Candidate crystals that contain gallium for a prescribed minimum direct gap

We seek a crystal with a minimum direct gap of 0.63 eV, within 0.08 eV, among 14 crystals that contain gallium. Each candidate is calculated in turn with PBEsol, using VASP 6.6.1.

For each candidate, earlier calculations provide the volume per atom. They are summarised below.

| candidate | structure | volume per atom (Å³) |
|---|---|---|
| AlGa7As8 | P-4m2 | 22.7 |
| NbGaO4 | P2_1/c | 9.9 |
| AlGa7N8 | P3m1 | 11.2 |
| Ga3In2N5 | R3m | 13.0 |
| YScGa2N4 | Pm | 13.5 |
| Al2Ga2InN5 | Cm | 11.7 |
| GaInBi2O6 | R3 | 13.7 |
| AlGa2Au3O6 | C2/m | 11.7 |
| Al5GaAs6 | Cm | 22.9 |
| Al5GaSb6 | P-4m2 | 29.2 |
| GaIn5P6 | P-4m2 | 24.5 |
| Ga3InO6 | Pc | 10.1 |
| Y2Ga3N5 | I4/mmm | 11.8 |
| Ga3AlN4 | P-43m | 11.1 |

Among crystals that contain gallium, a larger volume per atom mostly goes with a smaller value of the minimum direct gap, according to earlier results. The search uses this relation. Ga3AlN4 is calculated first. The result is 2.32 eV. The value exceeds the target, so the search moves to a larger volume per atom. The next candidate, GaIn5P6, has 24.5 Å³. It yields 0.65 eV. This is the crystal that was looked for. No further candidate needs to be examined.